A series of PET-OMAD-S calculations in UPET was undertaken to establish the strain along [100] under uniaxial stress at which the volume per atom of LiCdPO4 (Pnma) lies within 0.005 Å³ of 11.472 Å³. Runs are possible at -2.25, -1.5, -0.75 and 0 % and at no other settings.

The initial run was made at -1.5 % and produced 11.508 Å³. Because stretching a crystal usually gives it more volume, a value that is too high indicates which side of the range to pursue. The run at -2.25 % was chosen on that basis and yields 11.474 Å³. This lies within the tolerance of the target, and the search is concluded after two runs.